Using the share of Cd replaced by Mg to bring the density of states near the Fermi level of Cd (hcp) to a chosen value

What we set out to find was the share of Cd replaced by Mg that brought the density of states near the Fermi level of Cd (hcp) to 0.344 states/eV per atom within 0.006 states/eV per atom, using PBE calculations in FLEUR. We did not relax the structures in these runs. That had been done beforehand with PBEsol. Only the settings 0, 16.7, 50, 83.3 and 100 % are admissible for the calculations.

We opened with a run at 100 %. It returned 0.389 states/eV per atom. That first run, at the outermost setting, gave a value that was too high. Nothing lay past it, so we went the other way to 50 %, and the result was 0.275 states/eV per atom. A straight line through the last two runs reached the target at about 80 %. The nearest setting available was 83.3 %, and it gave 0.343 states/eV per atom. This was close enough to 0.344 states/eV per atom, so no further runs were needed.